### GaSb (wurtzite): solving for the thickness of a film with (10-10) faces that yields a given ionisation energy

At what thickness of a film with (10-10) faces does GaSb (wurtzite) reach an ionisation energy of 4.92 eV, to within 0.02 eV? To find out, we run PBE calculations in VASP 6.6.1 at several settings. You can choose from 3.8, 7.6, 11.4 and 15.2 Å. Other settings cannot be run.

Running at 7.6 Å first, we obtain 4.56 eV. This is too low. To find out which way the value moves, we make a second run at 15.2 Å and get 4.44 eV.

That moved away from the target. We go the other way, to 3.8 Å, and get 4.92 eV. This meets the target within the tolerance. The search took three runs in total.